Aim: find the biaxial strain in the (0001) plane at which Mo4Te2SeS5 (P3m1) has a volume per atom of 19.416 Å³, within 0.070 Å³, using rev-vdW-DF2 in VASP 6.6.1. The only available settings are -4.5, -3, -1.5 and 0 %.

Starting at 0 % gives 19.840 Å³.

The value so far is too high. Since stretching a crystal usually gives it more volume, the next run uses -1.5 %, which gives 19.379 Å³. The run at -1.5 % gives 19.379 Å³, which meets the target of 19.416 Å³.